### Matching a wanted maximum gap near the Fermi level within a set of point defects in crystals that contain lithium

The target is a maximum gap near the Fermi level of 0.9 eV, within 0.1 eV, and the candidates are 11 point defects in crystals that contain lithium. Calculations with PBEsol in VASP 6.6.1 are run for one of them at a time.

The table below gives the change in volume per atom of the candidates, as found in earlier calculations.

```
candidate   crystal structure                      defect  change in volume (%)
Na2LiAlH6               Fm-3m  Zn-doped, cell of 40 atoms                  2.55
LiBiCl6                   R-3  Na-doped, cell of 32 atoms                  2.64
Li2PtH4                I4/mmm  In-doped, cell of 28 atoms                  7.63
Li2NbBiO6                 R-3   W-doped, cell of 40 atoms                  0.76
Li2ZnCdF6                  R3  Pb-doped, cell of 40 atoms                  7.98
Li5GaTeN2              P4/mmm  As-doped, cell of 36 atoms                 -2.68
Li2ZrTeO6                  R3   V-doped, cell of 40 atoms                 -0.94
BaSrLi2F6              P4/mmm                      25% Cd                 26.50
Li3Al2GaO6               C2/m  Cd-doped, cell of 36 atoms                  4.41
LiBiO3                    R3c  Hf-doped, cell of 40 atoms                 -0.43
Li2HfPbSe4               Pmm2  Bi-doped, cell of 32 atoms                 -1.02
```

For point defects in crystals that contain lithium, earlier results suggest that where the change in volume per atom is larger, the maximum gap near the Fermi level is mostly larger as well. That points us toward the next candidate. The first candidate is Cd-doped Li3Al2GaO6, and its maximum gap near the Fermi level comes out as 3.9 eV. We are above the target, so we move to a smaller change in volume per atom and take As-doped Li5GaTeN2 (-2.68 %). The result is 0.3 eV. If we draw a straight line through the last two results, the target falls at a change in volume per atom of roughly -1.50 %. The closest candidate left is Bi-doped Li2HfPbSe4, at -1.02 %, which yields 0.5 eV. Since the value is too low, we pick a candidate with a larger change in volume per atom. That is W-doped Li2NbBiO6, at 0.76 %, which yields 1.2 eV. Treating the last two results as lying on a straight line, we expect the target near a change in volume per atom of 0.00 %. We take Hf-doped LiBiO3, whose change in volume per atom of -0.43 % is closest, and get 0.9 eV. With this crystal the target of 0.9 eV is met, and the search ends after five runs.